The target here is an in-plane stress of -2.952 GPa for LiAl (Fd-3m), accepted within 0.300 GPa. Runs at different values of the biaxial strain in the (111) plane are calculated with PBE in GPAW until one meets it. No run can be made at settings other than -2, -1, +1 and +2 %.

Starting at -1 %, the calculation returns -1.367 GPa. So far the value is too high. It is known that more stretching needs more tensile stress, and this points to -2 % as the next setting. The run there returns -2.882 GPa. That is close enough to the target of -2.952 GPa, and the search stops after two runs.